# Search over biaxial strain in its plane for a target electron affinity in ZrSn2S6 (single layer)

Sought here is the biaxial strain in its plane that gives ZrSn2S6 (single layer) an electron affinity of 5.786 eV within 0.005 eV. The values come from PBE in ABINIT. At settings other than -1, -0.5, 0, +0.5 and +1 %, no runs can be done.

With 0 % as the starting point, the value is 5.739 eV.

Since the value is too low and a single run cannot tell the direction, +0.5 % is tried next, giving 5.762 eV.

Drawing a straight line through the last two points puts the target near +1.02 %, so +1 % comes next and gives 5.783 eV.

The target of 5.786 eV is met within the tolerance, and the search is complete after three runs.